To find the biaxial strain in the (100) plane that gives RbK5Cl6 (C2/m) a band gap of 5.017 eV (within 0.008 eV), we ran a series of PBEsol calculations in VASP. Only the settings 0, +0.75, +1.5 and +2.25 % can be used here, so any value in between has to be judged from these runs.

A first calculation at 0 % returns 5.042 eV. Starting from an extreme setting, the first result was too high. Settings on that side are exhausted by definition, so we move inward to +1.5 %. The result there is 4.961 eV.

The last two runs suggest, by a straight line, a setting of about +0.46 %. At +0.75 %, the closest available, the result is 5.002 eV. This search finds no acceptable setting. The results for the adjacent settings 0 % and +0.75 % lie on either side of 5.017 eV, and both fall outside the tolerance. +0.75 % is closer, with 5.002 eV. By linear interpolation, the target corresponds to roughly +0.47 %.

The table below lists all runs described above, in the order in which they were made.

| strain (%) | band gap (eV) |
|---|---|
| 0 | 5.042 |
| 1.5 | 4.961 |
| 0.75 | 5.002 |